Using LDA in Quantum ESPRESSO 7.5, we calculate the maximum zone-centre phonon frequency without LO shift of one candidate at a time, looking among 11 crystals of the CsCl type for one that gives 297.6 cm⁻¹ within 9.0 cm⁻¹. The following table collects the bulk modulus of each candidate from earlier calculations.

| candidate | bulk modulus (GPa) |
|---|---|
| LaTl | 60.18 |
| ScAu | 127.74 |
| TiRu | 248.69 |
| AlRu | 232.27 |
| LaCd | 55.67 |
| AlRh | 226.85 |
| YHg | 81.14 |
| ZnAu | 163.17 |
| AlCo | 210.07 |
| AlIr | 260.74 |
| YMg | 46.23 |

When we look at earlier results for crystals of the CsCl type, a higher bulk modulus tends to go with a higher maximum zone-centre phonon frequency without LO shift. That gives us a sensible way to choose.

To begin, we take LaCd, which gives 105.7 cm⁻¹. The result is below the target. Following the rule of thumb, we move to a higher bulk modulus and choose AlRh (226.85 GPa), which gives 294.3 cm⁻¹. This is within the tolerance of the target, so this crystal is the one we were looking for.